At what share of Se replaced by S does the band gap of GeSe2 (Fdd2) come to 1.53 eV, within 0.04 eV? To answer this, we carried out optB88-vdW calculations with SIESTA. The crystal structures used here had been relaxed beforehand with PBE. Runs could be performed only at 0, 25, 50, 83.3 and 100 %.

Starting at 50 %, we obtain 1.72 eV. Because the value is too high and one run gives no direction, we made a second run at 100 %. This yields 2.18 eV.

Fitting a straight line to the last two points gives an estimate of about 29 %. The next run is at the nearest available setting, 25 %, and gives 1.53 eV. This is within the tolerance of the target, and the search ends here.